# Searching crystals of space group R-3 for a target maximum instantaneous d-shell moment

Among 12 crystals of space group R-3, I looked for one with a maximum instantaneous d-shell moment of 4.95 μB, within 0.10 μB. I calculated the maximum instantaneous d-shell moment with PBEsol+DMFT in w2dynamics 1.1.5 on the bands of Quantum ESPRESSO 7.5, one candidate at a time. The structures used here had already been relaxed with HSE06. DMFT describes the paramagnet at 600 K. For reference, this table shows the maximum lasting d-shell moment of each candidate from earlier calculations.

| candidate | max. lasting moment of a d shell (μB) |
|---|---|
| CoSnO3 | 2.89 |
| La2InFeO6 | 4.69 |
| La2MgMnO6 | 2.92 |
| MgNiO3 | 0.02 |
| La2MnCdO6 | 2.97 |
| La2TiInO6 | 0.92 |
| Ba2LaRuO6 | 2.39 |
| ZrNiO3 | 1.88 |
| MgTiO3 | 0.00 |
| LiVO3 | 0.02 |
| ZrCoO3 | 2.88 |
| MnSnO3 | 4.86 |

For crystals of space group R-3, the earlier data suggest a pattern: the maximum lasting d-shell moment and the maximum instantaneous d-shell moment mostly rise together. So when I needed a larger maximum instantaneous d-shell moment, I looked at candidates with a larger maximum lasting d-shell moment.

The search began with MgTiO3, which gave a maximum instantaneous d-shell moment of 1.17 μB.

The value lies below the target, so I went on to MnSnO3, whose maximum lasting d-shell moment is larger (4.86 μB). It gave 4.88 μB.

With this result within the tolerance, the search is over after two runs, and this is the crystal I was after.